# Search for a target ionisation energy among films that contain gallium

The aim is to identify, among 11 films that contain gallium, a crystal whose ionisation energy is 4.89 eV to within 0.05 eV. Candidates are calculated one after another with LDA using GPAW. All calculations start from structures previously relaxed with PBE.

Values of band gap from earlier calculations are available for all candidates and are shown here.

| candidate | crystal structure | film | band gap (eV) |
|---|---|---|---|
| Ga4In2SbAsP4(100) | – | 8 Å, Sb at the surface | 1.1 |
| Al4GaAsP4(010) | Cm | 3.9 Å | 2.1 |
| Ga2In2AsPN2(11-20) | – | 7 Å, P at the surface | 0.2 |
| GaSb(10-10) | wurtzite | 15.2 Å | 0.3 |
| GaInP2(11-20) | R3m | 4.1 Å | 1.8 |
| AlGaIn2P4(11-20) | P3m1 | 10.1 Å | 1.4 |
| GaInSb2(11-20) | R3m | 4.5 Å | 1.0 |
| Ga2O3(0001) | R-3c | 6.8 Å | 2.8 |
| Ga4As3P(010) | Cm | 4.0 Å | 1.6 |
| GaN(10-10) | wurtzite | 5.6 Å | 1.8 |
| Ga2InAsP2(100) | – | 8 Å, As at the surface | 1.2 |

The choice of candidate is guided by earlier results for films that contain gallium: where the band gap is larger, the ionisation energy is mostly higher as well.

The search starts with Ga4In2SbAsP4(100), which gives 5.08 eV.

As the result exceeds the target, the next candidate should have a smaller band gap. GaInSb2(11-20), with 1.0 eV, yields 4.90 eV.

With this result the target of 4.89 eV is met within the tolerance, and this crystal is therefore the answer.